The question is which pressure gives Pb2NCl (R-3m) a volume per atom of 22.9 Å³, within 0.1 Å³. It was answered by calculations with SevenNet-0 in SevenNet. Bear in mind that we can only look at 0, 1, 2 and 3 GPa, since those are the settings for which runs can be done here.

At 3 GPa, the starting point, the result is 21.9 Å³. The value so far is too low. Since pressure lowers the volume per atom, the next setting to try is 1 GPa, which gives 22.9 Å³. The search is finished: the result lies within the tolerance, reached in two runs.